PBEsol calculations in VASP 6.6.1 are used to find the pressure that gives Ba2SnO4 (I4/mmm) a mean nearest-neighbour distance of 2.2011 Å. A result within 0.0010 Å counts as a match. Calculations can be run at 0, 1.5, 3 and 4.5 GPa and at no other settings.

At 0 GPa, the first result is 2.2205 Å. The last result was too high. The choice of the next setting follows from the fact that pressure usually brings the atoms closer together. That setting is 1.5 GPa. It yields 2.2111 Å. The next setting comes from a straight line through the last two runs, which gives about 3.1 GPa. The nearest available choice is 3 GPa. The run there gives 2.2016 Å. The search ends here, after three runs. The result is within the tolerance.